I want to find the biaxial strain in the (11-20) plane at which VMoC (P3m1) has a density of 7.581 g/cm³, within 0.010 g/cm³. For this I use PBE in VASP 6.6.1. I can only run the calculation at -1, -0.5, 0, +0.5 and +1 %, so I will restrict the search to these settings.

At 0 % I obtain 7.477 g/cm³. The current result is too low. I use the fact that stretching a crystal usually lowers its density, so -0.5 % is the natural next step. It gives 7.533 g/cm³.

Drawing a straight line through the last two results, I expect the target near -0.93 %. I take the closest available setting, -1 %, and get 7.588 g/cm³. That meets the target 7.581 g/cm³ within the tolerance, and I stop.